The task: among 12 crystals that contain calcium, find one with a band gap of 0.95 eV, give or take 0.20 eV. Each candidate is calculated separately with HSE06, using VASP 6.6.1. Before these calculations, the crystal structures had been relaxed with PBE.

We already know the mean atomic mass of every candidate, as listed below.

<table>
<tr><th>candidate</th><th>structure</th><th>mean atomic mass (u)</th></tr>
<tr><td>CaNb2Sn3O9</td><td>P-3m1</td><td>48.40</td></tr>
<tr><td>CaCdF4</td><td>Pmmn</td><td>38.08</td></tr>
<tr><td>CaTiO3</td><td>Imma</td><td>27.19</td></tr>
<tr><td>Ca2Cd2AsPCl2</td><td>Pmm2</td><td>60.22</td></tr>
<tr><td>Ca2PbF6</td><td>P-3m1</td><td>44.59</td></tr>
<tr><td>SrCa2Zr3O9</td><td>P4/mmm</td><td>39.03</td></tr>
<tr><td>BaCaTi2O6</td><td>Amm2</td><td>36.91</td></tr>
<tr><td>BaCaAs</td><td>I4/mmm</td><td>84.11</td></tr>
<tr><td>CaTa2O6</td><td>Fm-3m</td><td>55.33</td></tr>
<tr><td>CaLa2TiO6</td><td>R-3</td><td>46.18</td></tr>
<tr><td>CaLaAlO4</td><td>I4mm</td><td>38.57</td></tr>
<tr><td>Ca2SiCO6</td><td>R32</td><td>21.62</td></tr>
</table>

Earlier results for crystals that contain calcium show that those with a higher mean atomic mass mostly have a smaller band gap. We use this to guide the choice. As a first try we take CaNb2Sn3O9. The calculated band gap is 3.04 eV. Since the result exceeds the target, the next candidate has a higher mean atomic mass. This is CaTa2O6 (55.33 u), which gives 3.46 eV. So CaTa2O6 did not behave as the rule of thumb predicts. The mean atomic mass does not tell the whole story, but we continue the search. Since the result exceeds the target, the next candidate has a higher mean atomic mass. This is BaCaAs (84.11 u), which gives 0.00 eV. Since the result is too low, Ca2Cd2AsPCl2 comes next. Its mean atomic mass of 60.22 u is lower. The calculation gives 0.82 eV. The result is close enough, so the search can stop here with this crystal.